## Selecting among crystals of space group Fm-3m by maximum zone-centre phonon frequency without LO shift

To find which of 13 crystals of space group Fm-3m reaches a maximum zone-centre phonon frequency without LO shift of 211.6 cm⁻¹ within 30.0 cm⁻¹, the candidates are calculated one after another with SevenNet 0.13.0 at the SevenNet-0 level. Listed below is the known mean atomic mass of each candidate crystal.

| candidate | mean atomic mass (u) |
|---|---|
| V3W | 84 |
| GaFe3 | 59 |
| K2CuPbI6 | 111 |
| Ca2TaAlO6 | 38 |
| Sr2CuAsO6 | 41 |
| V3Mo | 62 |
| Ba2NaRuO6 | 49 |
| V3Cr | 51 |
| Mg2HfTiO6 | 37 |
| YAl3 | 42 |
| La2TiZnO6 | 49 |
| Sr2ZrHfO6 | 54 |
| TiTaSn2O6 | 56 |

The choice of candidates was guided by earlier results for crystals of space group Fm-3m, in which a higher mean atomic mass is mostly accompanied by a lower maximum zone-centre phonon frequency without LO shift. Beginning with V3Mo, one obtains a maximum zone-centre phonon frequency without LO shift of 164.2 cm⁻¹. Too low a result leads next to TiTaSn2O6, whose mean atomic mass of 56 u is lower, and the calculation gives 814.4 cm⁻¹. A straight line through the last two points indicates a mean atomic mass of about 62 u, and GaFe3, whose mean atomic mass of 59 u is the nearest among the rest, returns 227.0 cm⁻¹. This crystal is therefore the one that was sought, and the search ended there.